Selection by minimum direct gap among crystals that contain germanium

AM05 calculations in VASP 6.6.1, one candidate at a time, seek a minimum direct gap of 1.80 eV (within 0.10 eV) among 10 crystals that contain germanium. Geometries come from a prior relaxation with PBEsol.

The table gives the mean atomic mass, already known, for every candidate.

| candidate | structure | mean atomic mass (u) |
|---|---|---|
| Mg2ZnGeO4 | P4mm | 31 |
| Ge6TeSe3S2 | P1 | 72 |
| SiGeSn2O6 | R3 | 43 |
| Ge5Te3S2 | Cm | 81 |
| SiGeO4 | I4_1md | 27 |
| Si5GeN8 | Cc | 23 |
| ZrHfGe2O6 | P4/mmm | 51 |
| GeSn2N4 | P2_1/m | 52 |
| Si4GeSn | Cm | 51 |
| SiGe7 | Cm | 67 |

For crystals that contain germanium, earlier results link a higher mean atomic mass mostly to a smaller minimum direct gap. The search uses this to choose candidates.

For Si4GeSn, the first candidate, the minimum direct gap is 0.63 eV. Too low. Next is Mg2ZnGeO4, whose mean atomic mass is lower at 31 u, giving 1.78 eV. The value falls inside the tolerance, so the search stops with this crystal.